A screen of crystals of space group Pmmm for a target Fermi velocity

The target is a Fermi velocity of 3.14 ×10⁵ m/s, within 0.06 ×10⁵ m/s. The candidates are 12 crystals of space group Pmmm. One candidate at a time is calculated with PW91 in SIESTA. The structures used here come from an earlier relaxation with PBEsol. Already known for all candidates is the mean atomic mass. It appears in the table.

```json
[
  {"candidate": "CoNiPt2", "mean atomic mass (u)": 127},
  {"candidate": "FeCoNi2", "mean atomic mass (u)": 58},
  {"candidate": "FeCoNiPd", "mean atomic mass (u)": 70},
  {"candidate": "Co3Ag", "mean atomic mass (u)": 71},
  {"candidate": "Fe2CoPt", "mean atomic mass (u)": 91},
  {"candidate": "Co3Pd", "mean atomic mass (u)": 71},
  {"candidate": "Fe2NiPt", "mean atomic mass (u)": 91},
  {"candidate": "Fe2PdPt", "mean atomic mass (u)": 103},
  {"candidate": "Fe2CoNi", "mean atomic mass (u)": 57},
  {"candidate": "MnFeCoNi", "mean atomic mass (u)": 57},
  {"candidate": "Co3Cu", "mean atomic mass (u)": 60},
  {"candidate": "FeCoNiPt", "mean atomic mass (u)": 92}
]
```

Among crystals of space group Pmmm, a higher mean atomic mass mostly goes with a higher Fermi velocity. This rule comes from earlier results. It is used to pick the next candidate.

The first candidate is MnFeCoNi. Its Fermi velocity comes out as 2.58 ×10⁵ m/s. This is below the target. The next candidate should have a higher mean atomic mass. The choice is Co3Pd (71 u), which gives 2.98 ×10⁵ m/s. The target is higher. Hence Fe2CoPt is tried, whose mean atomic mass is higher at 91 u. Its value is 3.14 ×10⁵ m/s. This result meets the target of 3.14 ×10⁵ m/s. The search ends with this crystal.